This section describes a search over 9 crystals that contain zinc. The target is a mean nearest-neighbour distance of 2.42 Å, with a tolerance of 0.03 Å, and each mean nearest-neighbour distance is computed with PBEsol in the unnamed plane-wave code, one candidate at a time. We start from the known mean atomic mass of each candidate, listed here.

| candidate | mean atomic mass (u) |
|---|---|
| MgZn2O3 (I-4m2) | 33.8 |
| Mg2ZnSn2 (P2/c) | 70.3 |
| Zn3CdO4 (P-4m2) | 46.6 |
| Zn2CuAu (Heusler) | 97.8 |
| Y3Mg2Zn (P-3m1) | 63.5 |
| SrZnO2 (Pnma) | 46.2 |
| Li4ZnIn2Co (R3m) | 47.7 |
| Mg2ZnCd2S5 (Imm2) | 49.9 |
| ZnCu2SiS4 (I-4) | 43.6 |

To choose among the candidates, we relied on a trend seen in earlier results for crystals that contain zinc: a higher mean atomic mass mostly comes with a larger mean nearest-neighbour distance.

Our first candidate, Mg2ZnSn2, gives a mean nearest-neighbour distance of 2.75 Å.

To bring the value down, we take Mg2ZnCd2S5, which has a lower mean atomic mass (49.9 u). This gives 2.43 Å.

This crystal therefore meets the requirement, which completes the search after two runs.